Aim: find the share of Pb replaced by Sn at which PbTe (rock salt) has a band gap of 0.303 eV, within 0.030 eV. Calculations with r2SCAN in the unnamed code. Only the following settings are open for runs: 0, 25, 50 and 75 %.

Starting at 50 %, the result is 0.222 eV. Result too low, direction unknown from one point. Run at 0 % gives 1.089 eV. The target lies between the results at 0 % and 50 %. Next run at 25 %, between them: 0.295 eV. The target was 0.303 eV, and this result is within tolerance. Done.